At which biaxial strain in the (0001) plane does the mean nearest-neighbour distance of SnS2 (CdI2 type) reach 2.567 Å within 0.001 Å? Determined by calculations with MACE-MPA-0+D3(BJ) in MACE 0.3.16. Only the settings -0.75, 0, +0.75 and +1.5 % are available for runs.

Run 1 at 0 %: 2.575 Å.

Current value: too high. Because stretching a crystal usually moves its atoms apart, the search moves to -0.75 % and obtains 2.567 Å.

That matches 2.567 Å within tolerance, and the search stops here, after two runs.